Of 14 films with (110) faces, the aim was to identify one with an ionisation energy of 5.35 eV, to within 0.10 eV. The ionisation energy was obtained with PBE in VASP, candidate by candidate.

Before the search, the mean nearest-neighbour distance of every candidate was available from earlier work, and these values were tabulated as follows.

| candidate | crystal structure | film | mean nearest-neighbour distance (Å) |
|---|---|---|---|
| GaSb(110) | – | 9 Å, Sb at the surface | 2.6798 |
| ZnSiP2(110) | I-42d | 17.2 Å | 2.2774 |
| HfTiO4(110) | I4_1/amd | 9.6 Å | 1.8699 |
| Mg5Zn2O7(110) | – | 10 Å, Zn at the surface | 2.0841 |
| Al2Ga3N5(110) | – | 8 Å, Al at the surface | 1.8878 |
| InP(110) | zinc blende | 4.2 Å | 2.5094 |
| BaCl2(110) | – | 10 Å, Ba at the surface | 3.0820 |
| InAs(110) | zinc blende | 8.8 Å | 2.6591 |
| Mg2As2O7(110) | C2/m | 10.3 Å | 1.7733 |
| NbCrO4(110) | I4_1md | 7.0 Å | 1.9055 |
| Ta2O5(110) | Cmmm | 7.4 Å | 1.8859 |
| CsK2I3(110) | – | 10 Å, K at the surface | 3.8278 |
| LiZnN(110) | half-Heusler | 10.4 Å | 2.0692 |
| MgZnTe2(110) | Pmc2_1 | 11.6 Å | 2.6694 |

Among films with (110) faces, earlier results had shown that a larger mean nearest-neighbour distance was mostly accompanied by a lower ionisation energy. I used this to choose the next candidate.

First, NbCrO4(110) was calculated, with a result of 6.13 eV. As the result lay above the target, ZnSiP2(110) was taken next for its larger mean nearest-neighbour distance of 2.2774 Å, and it gave 5.53 eV. A straight line through the last two results placed the target at a mean nearest-neighbour distance of about 2.3890 Å. Of the remaining candidates, InP(110) came nearest, with 2.5094 Å, and gave 5.40 eV. The search therefore ended with this crystal, which came within the tolerance of the target.